## Setting the volume per atom of ZrTiN2 (P4/mmm) through the biaxial strain in the (001) plane

The question here is at which biaxial strain in the (001) plane the volume per atom of ZrTiN2 (P4/mmm) reaches 10.56 Å³, within 0.02 Å³. I answered it with PBEsol calculations in VASP. Keep in mind that we can run it at -2.4, -1.6, -0.8 and 0 %, and at no other setting.

The first setting tried was 0 %, and it gave 10.71 Å³. The value so far is too high. Since stretching a crystal usually gives it more volume, the next setting belongs on the side that corrects this, so I tried -1.6 %, which gives 10.43 Å³.

Drawing a straight line through the last two results puts the target at roughly -0.86 %. The closest setting I could use was -0.8 %, and it gave 10.57 Å³. That meets the target within the tolerance, so there was no need to go further. In all, the search used three runs.

The runs described so far are listed below in the order they were made.

```
strain (%)  volume per atom (Å³)
0                          10.71
-1.6                       10.43
-0.8                       10.57
```